### Finding a crystal with a wanted electronic permittivity among crystals of three elements

Here we look for a crystal with an electronic permittivity of 6.23, within 0.10, among 10 crystals of three elements. One candidate at a time is calculated with PBE using Quantum ESPRESSO 7.5. For the geometry, the structures were taken as relaxed earlier with LDA. Here is the minimum direct gap of every candidate, taken from earlier calculations:

| candidate | minimum direct gap (eV) |
|---|---|
| Na3ClO (Pm-3m) | 2.3 |
| ScAlN2 (P-6m2) | 2.0 |
| HfSiO4 (I-4m2) | 4.2 |
| Al3InN4 (Pm-3m) | 3.5 |
| BaTiO3 (P4mm) | 2.1 |
| CaTiO3 (P4mm) | 2.9 |
| Zr2SN2 (P6_3/mmc) | 1.6 |
| CaZnO2 (P3m1) | 1.8 |
| PbTiO3 (P4mm) | 1.9 |
| SrTiO3 (P4mm) | 2.3 |

What do earlier results for crystals of three elements tell us? Mostly, a larger minimum direct gap goes together with a lower electronic permittivity, and we will let this guide the choice.

1. The first candidate is BaTiO3, and its electronic permittivity comes out as 6.35.
2. Because the result is too high, we choose SrTiO3, whose minimum direct gap of 2.3 eV is larger. Its result is 6.18.

That value is close enough to the target of 6.23, and this crystal is the one the search was after. It took two runs.